**Locating the wanted mean nearest-neighbour distance among crystals that contain niobium**

The search covers 14 crystals that contain niobium and looks for a mean nearest-neighbour distance of 2.08 Å within 0.02 Å. Each candidate is calculated in turn with LDA in SIESTA 5.4.2. The mean atomic mass is available for all candidates beforehand:

| candidate | mean atomic mass (u) |
|---|---|
| TaNbSi2 (P4/mmm) | 83 |
| NbRuN (P4/nmm) | 69 |
| Ti7NbC4 (R3m) | 40 |
| NbSi2 (Fddd) | 50 |
| NbSbS4 (P-6m2) | 57 |
| Ca2NbO4 (I4/mmm) | 34 |
| Nb3IrSi4 (Pm) | 73 |
| NbC (NiAs type) | 52 |
| NbW2MoTe3S5 (Pm) | 92 |
| NbVPC (R3m) | 47 |
| NbGaO4 (C2/m) | 38 |
| Ta2NbMoC4 (Cmm2) | 75 |
| Li2TaNbO6 (R3) | 38 |
| Ba2NbO4 (I4/mmm) | 62 |

Within crystals that contain niobium, candidates with a higher mean atomic mass have mostly shown a larger mean nearest-neighbour distance in earlier results, which directs the selection.

NbSi2 comes first and gives 2.53 Å.

Next, with a lower mean atomic mass: Ca2NbO4 (34 u), giving 2.04 Å.

To raise the result, NbGaO4 is tried, with a higher mean atomic mass of 38 u. It gives 1.88 Å.

The result for NbGaO4 moved away from the target, against the rule of thumb, so mean atomic mass is not all that counts. The search continues. Next, with a higher mean atomic mass: NbVPC (47 u), giving 2.19 Å.

From a straight line through the last two runs, the target lies near a mean atomic mass of 44 u. Ti7NbC4 (40 u) is nearest among the rest and gives 2.08 Å.

The crystal therefore meets the target 2.08 Å, which completes the search.